### The minimum optical phonon frequency of YSc2N3 (Cmcm) as a function of strain along [010] under uniaxial stress: search for the target value

Sought is the strain along [010] under uniaxial stress at which YSc2N3 (Cmcm) has a minimum optical phonon frequency of 121.13 cm⁻¹, within 0.80 cm⁻¹. Calculations with PET-OMat-S in UPET are used. Results can be obtained at -2.25, -1.5, -0.75 and 0 % and at no intermediate or additional settings.

At 0 %, a value of 133.18 cm⁻¹ is obtained. A result above the target was obtained at the very first setting, which lay at one end of the range. Only one direction was therefore left open, and −1.5 % was run next, giving 121.55 cm⁻¹. The target of 121.13 cm⁻¹ is thus met within the tolerance, and the search is concluded after two runs.